## Screening crystals that contain niobium for a target density

For 10 crystals that contain niobium, the density is calculated with revPBE in SIESTA, candidate by candidate, until one reaches 4.87 g/cm³ within 0.30 g/cm³. Already known for every candidate is the mean atomic mass, listed here:

```
candidate           mean atomic mass (u)
Nb4SiCN2 (I4/mmm)                  54.97
TaNb2N3 (C2/m)                     68.13
Zr3Ti4NbSi8 (Pmm2)                 48.92
TiNbRu2 (P4/mmm)                   85.73
Ti3NbO8 (P2/m)                     30.37
Ta2Nb (CdI2 type)                 151.60
NbW2 (CdI2 type)                  153.53
TaNb3N4 (Imm2)                     64.46
ScNbO4 (P-4m2)                     33.64
Ti3NbO8 (P6_3mc)                   30.37
```

The choice of candidate follows a trend from earlier results for crystals that contain niobium: where the mean atomic mass is higher, the density is mostly higher as well.

The search starts with TaNb3N4, which gives 9.66 g/cm³. To lower the result, the search moves to a lower mean atomic mass, choosing Ti3NbO8 (P2/m) (30.37 u). Its result is 4.51 g/cm³. A straight line through the last two results puts the target at a mean atomic mass of about 32.75 u. Of the remaining candidates, ScNbO4 comes nearest, at 33.64 u, and gives 5.05 g/cm³. The result is close enough to the target, and the search stops at this crystal.